### Matching a wanted maximum zone-centre phonon frequency without LO shift within a set of crystals of space group Pmmm

The question is which of 13 crystals of space group Pmmm has a maximum zone-centre phonon frequency without LO shift of 336.12 cm⁻¹, within 20.00 cm⁻¹. We calculate the maximum zone-centre phonon frequency without LO shift one candidate at a time, with LDA in CP2K 2026.2.

The following table shows the mean atomic mass, which is known for every candidate.

\begin{tabular}{lr}
\hline
candidate & mean atomic mass (u) \\
\hline
CsKCa2Sb2 & 83 \\
Pb4TeSe2S & 143 \\
CsKCa2As2 & 67 \\
Ti2SiGe & 49 \\
Sc2AlInN4 & 36 \\
AlGaCu & 53 \\
CsCdI2Br & 116 \\
Hg3SiTe & 151 \\
CsKCa2P2 & 52 \\
Cd3SiTe & 99 \\
Sn3Sb & 119 \\
GaCdCu & 82 \\
ZrAlB4 & 27 \\
\hline
\end{tabular}

We are guided by earlier results for crystals of space group Pmmm, in which those with a higher mean atomic mass mostly show a lower maximum zone-centre phonon frequency without LO shift. First we calculate CsKCa2Sb2 and obtain 192.20 cm⁻¹. Too low. The next candidate, AlGaCu, has a lower mean atomic mass of 53 u and gives 339.36 cm⁻¹. This crystal satisfies the requirement, and we can stop after two runs.